The aim is to find the strain along [100] under uniaxial stress at which the density of Li2ZnCdP2 (P-4m2) reaches 4.052 g/cm³, within 0.005 g/cm³. Calculations with PBE in VASP are used to answer this. Calculations are available only at the settings -2, -1, 0, +1 and +2 %.

At 0 %, the first calculation yields 4.014 g/cm³. It is established that stretching a crystal usually lowers its density. Since the value so far is too low, the search moved to -2 %, where the calculation gave 4.062 g/cm³. With the target between the values found at -2 % and 0 %, the next setting is -1 %, between these two. The result is 4.038 g/cm³. No setting satisfies the tolerance in this case. The results for -2 % and -1 %, which are neighbours among the available settings, bracket the target of 4.052 g/cm³ without either coming close enough. The best of them is -2 %, with 4.062 g/cm³. On a straight line between the two results, the target corresponds to about -1.6 %.